This part concerns In5As3P2 (C2). Using PET-MAD-S 1.6 calculations in UPET, I search for the share of P replaced by Sb at which its mean nearest-neighbour distance is 2.68 Å, give or take 0.01 Å. Runs are possible only at 0, 25, 50, 75 and 100 %, so the answer has to come from these settings.

I started at 25 %, which gives 2.60 Å. The value is below the target, and with a single point I cannot tell which way to move. I tried 50 % next and got 2.62 Å. The last step went the right way but not far enough, so I moved on to 75 %, which gives 2.66 Å. The result is still short of the target, so I went further, to 100 %. The result there is 2.68 Å. This is within the tolerance, so I stopped the search after four runs.